**Target mean nearest-neighbour distance for Na2LiS3 (Amm2) through adjustment of the biaxial strain in the (001) plane**

The question here is at which biaxial strain in the (001) plane the mean nearest-neighbour distance of Na2LiS3 (Amm2) reaches 2.4445 Å, within 0.0005 Å. We answer it with SevenNet-l3i5 calculations in SevenNet. We can run the calculation at -2, -1, 0, +1 and +2 %, and at no other setting.

The search begins at 0 %, with a result of 2.4426 Å. The result so far is too low, and stretching a crystal usually moves its atoms apart. On that basis the search continues with +2 %, which returns 2.4465 Å. The last two points, joined by a straight line, suggest about +1.0 %. We take the nearest available setting, +1 %, which gives 2.4445 Å. This meets the target of 2.4445 Å within the tolerance, so no further runs are needed.